# A search among films with (100) faces that contain sulfur for a given ionisation energy

The task is to find, among 10 films with (100) faces that contain sulfur, a crystal with an ionisation energy of 6.273 eV, within 0.060 eV. Candidates are calculated one at a time with r2SCAN+rVV10 in the unnamed plane-wave code.

Previously calculated values of band gap are as follows.

| candidate | crystal structure | film | band gap (eV) |
|---|---|---|---|
| CuSbS2(100) | Pnma | 9.0 Å | 0.383 |
| InTlS2(100) | I4/mcm | 7.7 Å | 1.661 |
| Cu2GeTeS2(100) | Imm2 | 7.8 Å | 0.451 |
| InAgS2(100) | Pna2_1 | 10.5 Å | 1.175 |
| Bi2SO2(100) | Pnnm | 3.8 Å | 2.004 |
| Cu2GeSe2S(100) | Cmc2_1 | 5.8 Å | 0.922 |
| Mg2AlAgS4(100) | I-42m | 14.2 Å | 1.975 |
| CdSO4(100) | Pmn2_1 | 13.0 Å | 3.608 |
| GaAg2BS4(100) | I-4 | 13.7 Å | 1.481 |
| AlCu2BS4(100) | I-4 | 7.6 Å | 1.433 |

In earlier results for films with (100) faces that contain sulfur, the ionisation energy is mostly higher when the band gap is larger. This relation is used to select the next candidate.

Candidate 1 is Mg2AlAgS4(100), and the result is 6.521 eV.

With the result too high, the search turns to a smaller band gap. InTlS2(100), with 1.661 eV, gives 6.294 eV.

This lies inside the tolerance, which identifies this crystal as the one sought.